This search looks for the share of As replaced by Sb that brings the Debye temperature of Al2Ga3As4P (Cm) to 333.3 K, with a tolerance of 4.0 K, using PET-OMat-S calculations run in UPET. The calculations are restricted to the following settings: 0, 25, 50, 75 and 100 %.

At 75 %, the starting point, the result is 297.0 K. This is too low, and a single run does not show which way to go. A second run at 100 % gives 279.2 K. Based on a linear estimate through the last two runs, the target should lie at about 24 %. At 25 %, the nearest available setting, the result is 333.9 K. This lies within the tolerance, which completes the search.